At which biaxial strain in the (010) plane does the volume per atom of Mn5Pd3Pt2 (P2/m) reach 15.371 Å³, within 0.030 Å³? This is answered with PBE calculations in VASP. Runs are available only at 0, +1.2, +2.4 and +3.6 %.

Run 1 at 0 % yields 15.157 Å³.

Stretching a crystal usually gives it more volume. With the value too low, the next run uses +2.4 % and gives 15.569 Å³.

By a linear estimate the target lies at about +1.2 %. The next run is at the nearest available setting, +1.2 %: 15.354 Å³.

The target is 15.371 Å³, and this result is within tolerance. The search ends after three runs.